Using PET-MAD-S 1.6 in UPET 0.3.1, I searched for the strain along [100] under uniaxial stress that brings the mean nearest-neighbour distance of SrTiO3 (I4/mcm) to 2.1081 Å, within 0.0008 Å. The settings are limited to -1, 0, +1 and +2 %, so any run has to use one of them.

The first run, at 0 %, gave 2.1001 Å. At this point the result was too low. It is known that stretching a crystal usually moves its atoms apart, and that told me which side to search on. The next setting was +1 %, with a result of 2.1040 Å. A linear estimate from the last two runs points to about +2.1 %. I used +2 %, the closest available setting, and it gave 2.1083 Å. Since this lies within the tolerance, no further runs were needed. The search took three runs in total.